### Screening crystals that contain indium for a target minimum direct gap

We have 10 crystals that contain indium and want one whose minimum direct gap is 2.26 eV, give or take 0.07 eV. The minimum direct gap is calculated with VASP at the TPSS level, one crystal at a time. Before these calculations, the crystal structures were relaxed with a different method, PBEsol.

We can make use of the mean atomic mass, which is known for every candidate and given in this table.

| candidate | mean atomic mass (u) |
|---|---|
| AlIn2N3 (P-3m1) | 49.77 |
| YInN2 (C2/m) | 57.94 |
| In2Ge2O7 (C2/m) | 44.26 |
| AlGa2InP4 (I-42m) | 50.64 |
| Al4InP5 (R3m) | 37.76 |
| AlGa2In3N6 (P3m1) | 49.58 |
| Al3In2P5 (R3m) | 46.55 |
| GaInP2 (R3m) | 61.62 |
| ScInO3 (R3c) | 41.55 |
| In2Se3 (Imm2) | 93.31 |

Among crystals that contain indium, a higher mean atomic mass has mostly gone with a smaller minimum direct gap in earlier results, and this helps us decide what to try next.

The search starts with AlIn2N3, for which we obtain 1.21 eV. The result is below the target, so the next candidate should have a lower mean atomic mass. We choose Al4InP5, with 37.76 u, and get 2.24 eV. This is close enough, so this crystal is our answer after two runs.